### Adjustment of strain along [0001] under uniaxial stress to obtain a prescribed mean nearest-neighbour distance for ZnS (P3m1)

The strain along [0001] under uniaxial stress at which the mean nearest-neighbour distance of ZnS (P3m1) equals 2.3442 Å within 0.0020 Å is sought. Calculations are carried out with SevenNet-0 in SevenNet. Calculations can be performed only at -3.6, -2.4, -1.2 and 0 %.

Starting at 0 %, the first result is 2.3599 Å.

Because stretching a crystal usually moves its atoms apart and the current value is too high, −1.2 % is chosen for the next run. It yields 2.3482 Å.

Moving on in the same direction, a run at −2.4 % is made, giving 2.3371 Å.

A setting within the tolerance is not found. The results for the adjacent settings −2.4 % and −1.2 % lie on either side of the target of 2.3442 Å, each outside the tolerance. Of the two, −1.2 % is closer, at 2.3482 Å. The target is estimated to be reached at about −1.6 % by a straight line between them.